Problem: from 16 crystals that contain sulfur, find a crystal with a transverse speed of sound of 2.400 km/s (tolerance 0.060 km/s). The transverse speed of sound is computed with PET-OMat-S in UPET 0.3.1 for one candidate at a time. The mean nearest-neighbour distance of each candidate is known from earlier calculations and is listed below.

```
candidate       structure  mean nearest-neighbour distance (Å)
Zn3Cd2Te2S3           R3m                               2.5176
K6SeS2             I4/mmm                               3.2611
ZnAlPS                R3m                               2.3369
GaCdCuS3               Cm                               2.3438
Li2MgSiS4          Pmn2_1                               2.2459
NaFeP2S7               C2                               2.1616
Mg7SeS6              Imm2                               2.4742
CdS             rock salt                               2.7524
MgZn4S5               R3m                               2.3659
TlAgTeS                P1                               2.6273
ZnCd2HgSe2S2           Pm                               2.5251
CdHgSeS              Pmm2                               2.6164
Cd5Hg3Se4S4           R3m                               2.6205
CdS           zinc blende                               2.5705
Ni3SeS                 P3                               2.2858
MgCdSeS                Cm                               2.5286
```

For crystals that contain sulfur, earlier results suggest that a larger mean nearest-neighbour distance usually comes with a lower transverse speed of sound, so the choice follows that trend.

We start with K6SeS2, which gives 2.063 km/s. The last value is too low. Choosing a smaller mean nearest-neighbour distance leads to CdS (rock salt), with a mean nearest-neighbour distance of 2.7524 Å, which gives 2.382 km/s. In total two runs were needed, and the crystal found is CdS (rock salt), with 2.382 km/s.